Finding the pressure at which PtPb4 (P4/nbm) reaches a chosen density

Using VASP with PBEsol, several runs were made to find the pressure at which PtPb4 (P4/nbm) has a density of 13.1 g/cm³, allowing a difference of 0.1 g/cm³. Calculations can only be carried out at the following settings: 0, 1.5, 3, 4.5 and 6 GPa.

At 0 GPa, the first calculation gives 12.7 g/cm³.

The current result is too low. From physics it is known that pressure raises the density. Following this, the next run used 1.5 GPa and gave 13.1 g/cm³.

This is within the tolerance of the target, so the search ends here.